Progress on finding the biaxial strain in the (0001) plane that gives NaInS2 (R-3m) the wanted minimum direct gap

Our aim was to locate the biaxial strain in the (0001) plane at which NaInS2 (R-3m) has a minimum direct gap of 2.025 eV, allowing a deviation of 0.003 eV, and we did this through a series of PBE calculations in GPAW 26.7.0. Our runs are restricted to -1.2, 0, +1.2 and +2.4 %, which means any answer must come from among these points.

The search opened with a run at 0 %, which gave 2.018 eV. That was lower than wanted, but one run could not show which way to go, so we probed at +2.4 % as well and found 1.818 eV. Because the last step had led the wrong way, we reversed direction and ran at −1.2 %, obtaining 2.026 eV. The result matches the target of 2.025 eV within the tolerance, and with three runs made the search was finished.